Among 10 crystals of space group P3m1 that contain selenium, a crystal is sought whose band gap is 2.1 eV, within 0.1 eV. Each candidate is calculated in turn with r2SCAN, using VASP 6.6.1. For each candidate, previous calculations provide the formation energy, as shown below.

\begin{tabular}{lr}
\hline
candidate & formation energy (eV/atom) \\
\hline
Mg3TeSe2 & -1.3080 \\
CuHgSeS & -0.1629 \\
MgZn2Se3 & -1.0408 \\
Zn5PbSe6 & -0.7487 \\
Cd5Hg3SeS7 & -0.5634 \\
Mg2Cu4Se3S3 & -0.5807 \\
Mg3TeSeS & -1.3554 \\
BeCdHgSe3 & -0.5294 \\
Mg3Cd3Te5Se & -0.8416 \\
Zn6Te2Se3S & -0.7289 \\
\hline
\end{tabular}

Previous calculations on crystals of space group P3m1 that contain selenium show a tendency for the band gap to be smaller when the formation energy is higher, and this informs the selection.

For the first candidate, Mg3Cd3Te5Se, the band gap is found to be 1.2 eV.

The value lies below the target. The next candidate has a lower formation energy: Mg3TeSe2, at -1.3080 eV/atom, which gives 2.3 eV.

This is too high, so a crystal with a higher formation energy is taken next: MgZn2Se3, whose formation energy is -1.0408 eV/atom. It gives 2.1 eV.

This matches the target of 2.1 eV within the tolerance, so the search is complete.